**Control of the density of CdS (zinc blende) through the share of S replaced by Se**

We sought the share of S replaced by Se at which the density of CdS (zinc blende) reaches 4.773 g/cm³, within 0.040 g/cm³. The density was calculated with SCAN in VASP 6.6.1. Only 0, 25, 50, 75 and 100 % are available as settings for the runs.

The first run, at 100 %, gives 5.526 g/cm³. Since the first run used an extreme setting and came out too high, the search could only continue in one direction. 50 % was next and gave 5.186 g/cm³.

We went further in the same direction, to 0 %. This gives 4.770 g/cm³. The target was 4.773 g/cm³, and this result is within the tolerance. The search ended after three runs. The exact value of 4.773 g/cm³ corresponds to about 0.4 %, interpolated between the runs.